## Selecting one of the films with (110) faces by its net spin moment per atom

Aim: to find which of 8 films with (110) faces has a net spin moment per atom of 1.028 μB, within 0.080 μB. The net spin moment per atom is calculated with PBEsol in GPAW, one candidate at a time. The candidates and their mean nearest-neighbour distance, as obtained in earlier calculations, are set out below.

| candidate | crystal structure | film | mean nearest-neighbour distance (Å) |
|---|---|---|---|
| MnTe(110) | rock salt | 5.9 Å | 2.7246 |
| MnCo2Si(110) | Heusler | 7.9 Å | 2.3569 |
| BeCoNiGe(110) | F-43m | 5.8 Å | 2.2980 |
| AlFe(110) | CsCl type | 4.0 Å | 2.5357 |
| Fe2CoRh(110) | Heusler | 8.2 Å | 2.4532 |
| CoPt(110) | P4/mmm | 9.4 Å | 2.5740 |
| TiCo2Sn(110) | Heusler | 6.4 Å | 2.4908 |
| Ni(110) | fcc | 14.7 Å | 2.4103 |

For films with (110) faces, previous results show that the net spin moment per atom is mostly larger where the mean nearest-neighbour distance is larger. The next candidate is chosen with this in mind.

The first candidate is MnTe(110), and its net spin moment per atom comes out at 2.151 μB. Since the value lies above the target, AlFe(110) is chosen for its smaller mean nearest-neighbour distance of 2.5357 Å. Its result is 1.023 μB. The result matches the target of 1.028 μB, so this crystal is the one looked for, found after two runs.